## Matching a target volume per atom among crystals that contain lead

Among 8 crystals that contain lead, which one reaches a volume per atom of 19.6 Å³, within 0.4 Å³? Calculations with PBEsol in Quantum ESPRESSO go through them one at a time. For every candidate, the mean atomic mass is known in advance, as the table shows.

```
candidate          mean atomic mass (u)
Pb4SeS3 (I4/mmm)                    125
GeSn2Pb4C (P-4m2)                   144
K8TiPbO8 (P1)                        39
TiPbSe3 (P4mm)                       98
Pb2TeSe (R-3m)                      155
NaLi2Pb (Heusler)                    61
Pb3IF5 (Cmc2_1)                      94
HgPbTe2 (P-4m2)                     166
```

Among crystals that contain lead, a higher mean atomic mass has mostly gone with a larger volume per atom in earlier results. That is used here to pick candidates. Candidate one is GeSn2Pb4C, and it gives 30.9 Å³. The result is above the target. Moving to a lower mean atomic mass, we try Pb3IF5 (94 u), which gives 19.7 Å³. That matches 19.6 Å³ closely enough, so this crystal is the one.